# Setting the electronic permittivity of ZrMo2O8 (P-3m1) by adjusting the biaxial strain in the (0001) plane

At which biaxial strain in the (0001) plane does the electronic permittivity of ZrMo2O8 (P-3m1) come to 4.01, within 0.01? This is determined here with PBE+D3(BJ) calculations carried out in VASP. It should be kept in mind that the runs are restricted to the settings -1.5, -0.75, 0, +0.75 and +1.5 %.

The first calculation, at -1.5 %, gives 3.97. With the first run at an extreme setting and its value too low, all remaining choices lay on one side. Of these, -0.75 % was taken next. Its result was 3.99. By a linear estimate from the two most recent runs, the target lies at about 0.00 %. The calculation at the nearest available setting, 0 %, gives 4.02. At 0 %, the value of 4.02 satisfies the target, so the search ends here, having required three runs.